# Finding a target band gap among crystals of three elements

This entry searches 10 crystals of three elements for a band gap of 0.51 eV, within 0.09 eV. Each candidate is calculated in turn with RPBE in PySCF. All calculations start from structures that had been relaxed with r2SCAN.

Known values of mean atomic mass for the candidates:

| candidate | mean atomic mass (u) |
|---|---|
| TiPdSn (half-Heusler) | 91.0 |
| PbZrO3 (cubic perovskite) | 69.3 |
| ZnCdTe2 (P3m1) | 108.2 |
| YAlO3 (P3m1) | 32.8 |
| CuAg5Sn6 (R-3) | 109.6 |
| Cs2PtI6 (Fm-3m) | 135.8 |
| Al2AsP (Ima2) | 40.0 |
| SrSnS3 (P6_3mc) | 60.5 |
| AgInTe2 (I-42d) | 119.5 |
| Ta2AsP (Imm2) | 116.9 |

For crystals of three elements, the band gap mostly falls as the mean atomic mass rises. Earlier results show this. The choice of the next candidate follows it.

1. Starting with AgInTe2 gives 0.23 eV.
2. Below the target. The search turns to CuAg5Sn6, whose mean atomic mass is 109.6 u, a lower value. Its result is 0.00 eV.
3. CuAg5Sn6 did not behave as the rule of thumb expects. Its result went further from the target. So the mean atomic mass alone does not decide. Since the value is too low, the next choice is TiPdSn, with a lower mean atomic mass of 91.0 u. The calculation returns 0.51 eV.

The search ends with this crystal, after three runs. Its result is within the tolerance.